**Locating a given mean nearest-neighbour distance among crystals of space group P3m1**

Calculations with r2SCAN+rVV10 in VASP are used to find, among 13 crystals of space group P3m1, one whose mean nearest-neighbour distance equals 2.2983 Å within 0.0300 Å. One candidate is calculated at a time.

Listed below is the mean atomic mass of each candidate, which is known beforehand.

| candidate | mean atomic mass (u) |
|---|---|
| ReMoTe2S2 | 100.25 |
| TaReSe2S2 | 98.20 |
| Re2Te2SeS | 123.11 |
| Al2In4Sb3N3 | 76.71 |
| Al2B4PN5 | 16.52 |
| ZrSi3Ge2C2 | 43.10 |
| TiSnTe4 | 112.83 |
| Zr3Ni2PdSi3 | 64.64 |
| InBAsN | 53.64 |
| GaInN2 | 53.14 |
| WSnTe4 | 135.49 |
| AlGaPN | 35.42 |
| WMoTe2Se2 | 115.49 |

The search draws on a tendency seen in earlier results for crystals of space group P3m1, where those with a higher mean atomic mass mostly also have a larger mean nearest-neighbour distance.

The search starts with WMoTe2Se2, which gives 2.6008 Å. As the result exceeds the target, the next candidate should have a lower mean atomic mass. Al2In4Sb3N3, with 76.71 u, yields 2.3176 Å. The search therefore ends with this crystal, having required two runs in total.